Calculations with r2SCAN in VASP are used to find the thickness of a film with (11-20) faces at which AlInAs2 (P3m1) has an ionisation energy of 5.547 eV. A deviation of up to 0.030 eV is accepted. A run can be set up at 4.1, 8.3, 12.4 and 16.6 Å, but not at any other setting.

At 16.6 Å, the first value is 5.198 eV. The first result, from a setting at the edge of the range, falls short of the target. What is left lies on one side of that setting. The run with 8.3 Å follows, and its result is 5.529 eV. This is within the tolerance. The search is complete.